### Selection of crystals of space group I-42d by band gap

Among 13 crystals of space group I-42d, a crystal with a band gap of 1.288 eV within 0.100 eV is sought. The band gap is obtained for one candidate after another from PBE calculations in GPAW. Prior to these calculations, all structures were relaxed with PBEsol. For all candidates, the mean atomic mass is available in advance, as given in the following table.

```
candidate  mean atomic mass (u)
Si2GeN4                      26
MgHfAs2                      88
ZnGeP2                       50
InAgSe2                      95
SnPbAs2                     119
RbInS2                       66
SiO2                         20
ZnSiAs2                      61
GeSe2                        77
SnSe2                        92
CdSnAs2                      95
MgSiP2                       29
TiSe2                        69
```

The selection relies on a trend seen in earlier results for crystals of space group I-42d: those with a higher mean atomic mass mostly have a smaller band gap.

The initial candidate is ZnGeP2, which gives 1.181 eV. To raise the result, the next crystal has a lower mean atomic mass: MgSiP2, at 29 u. Its calculation gives 1.272 eV. The search is therefore complete, with this crystal as the result after two runs.